### Finding a target band gap among crystals that contain arsenic

We search 15 crystals that contain arsenic for a band gap of 0.76 eV, within 0.08 eV, calculating one candidate at a time with PBEsol0 in PySCF. PBEsol supplies the relaxed structures on which these calculations rest.

The mean atomic mass is known for all candidates. The table collects it.

| candidate | structure | mean atomic mass (u) |
|---|---|---|
| In2SbAs | P3m1 | 106.58 |
| AlBAs2 | P-4m2 | 46.91 |
| AlIn3As3P | P3m1 | 78.40 |
| AlInAsP | P3m1 | 61.92 |
| Al2SbAs | P-4m2 | 62.66 |
| GaInAsP | Pmn2_1 | 72.61 |
| Ga3InAsP3 | P3m1 | 61.48 |
| In4SbAs3 | P3m1 | 100.73 |
| GaAs | zinc blende | 72.32 |
| GaAlAs2 | P3m1 | 61.64 |
| Al2BiAs | R3m | 84.47 |
| Al2SbAs | R3m | 62.66 |
| Cd2AsCl | P3m1 | 83.80 |
| AlGa3As2P2 | P-4m2 | 55.99 |
| AlBAs2 | R3m | 46.91 |

Earlier results on crystals that contain arsenic point to a trend: where the mean atomic mass is higher, the band gap is mostly smaller. This trend guides the choice.

1. We start with AlIn3As3P, whose band gap comes out at 1.51 eV.
2. We need a lower value, so we choose Al2BiAs, with a higher mean atomic mass of 84.47 u. Its result is 0.79 eV.

So this is the crystal we want. The search takes two runs in total.